**Matching a target elastic constant C11 across crystals with the rock-salt structure**

We search 14 crystals with the rock-salt structure for an elastic constant C11 of 645 GPa within 20 GPa, calculating each candidate separately with AM05 in VASP 6.6.1.

The table below shows the mean nearest-neighbour distance of each candidate, as found in earlier calculations.

\begin{tabular}{lr}
\hline
candidate & mean nearest-neighbour distance (Å) \\
\hline
TaC & 2.22 \\
SnS & 2.87 \\
ZrN & 2.27 \\
TiN & 2.10 \\
YAs & 2.88 \\
MgS & 2.59 \\
SrS & 3.00 \\
TiP & 2.46 \\
TiAs & 2.56 \\
ZrC & 2.33 \\
LaS & 2.90 \\
LaN & 2.63 \\
ScN & 2.24 \\
SnTe & 3.15 \\
\hline
\end{tabular}

Earlier results for crystals with the rock-salt structure show that those with a larger mean nearest-neighbour distance mostly have a lower elastic constant C11. This guides the choice among the candidates.

For SnS, the first candidate, the calculation yields 152 GPa.

That is too low, so the next candidate has a smaller mean nearest-neighbour distance: TiN, at 2.10 Å. It gives 644 GPa.

With this result inside the tolerance, the search is complete.